# Finding the biaxial strain in the (0001) plane that gives Sc2Ge2Te5 (P-3m1) a target minimum direct gap

We run Quantum ESPRESSO 7.5 with rev-vdW-DF2 at several values of the biaxial strain in the (0001) plane until the minimum direct gap of Sc2Ge2Te5 (P-3m1) lies within 0.004 eV of 0.740 eV. The setup permits runs at 0, +1, +2 and +3 %. No intermediate or further settings enter the calculation.

We begin with a run at 0 %. It gives 0.782 eV. With the first setting at the edge of the range and its value too high, the search has only one direction to go. It proceeds to +2 %, which gives 0.738 eV. The result meets the target of 0.740 eV within the tolerance, so the search stops here. The runs bracket 0.740 eV, and interpolation places it at approximately +1.91 %.